**Finding the strain along [001] under uniaxial stress that gives CoNi3Si2Ge2 (P4mm) its target uniaxial stress**

This memo tracks a search: for CoNi3Si2Ge2 (P4mm), what strain along [001] under uniaxial stress brings the uniaxial stress to 4.515 GPa within 0.500 GPa? Each run uses PBEsol in VASP. We can run the calculations at -1.6, -0.8, +0.8 and +1.6 % and at no other settings.

The first run, at −0.8 %, gives −2.432 GPa. So far the result is too low. We know that more stretching needs more tensile stress, so that points to +1.6 % as the next setting. It gives 4.327 GPa. That is inside the tolerance, so the search stops here after two runs.